Calculations with PBEsol in GPAW 26.7.0 are used to find the biaxial strain in the (010) plane at which the volume per atom of Si3Ge3N8 (Pm) matches 11.93 Å³, with a tolerance of 0.02 Å³. Runs were possible at 0, +0.75, +1.5 and +2.25 % only, and the discussion below is confined to these settings.

At 0 %, the initial calculation yields a value of 11.52 Å³. At +0.75 %, the calculation gives 11.66 Å³. This setting was selected because the preceding value was too low and because stretching a crystal usually gives it more volume. Drawing a straight line through the two most recent results, the target would be met at approximately +2.20 %. The calculation is therefore made at +2.25 %, the nearest available setting, and gives 11.93 Å³. The result agrees with the target of 11.93 Å³ to within the tolerance, so no further runs are required.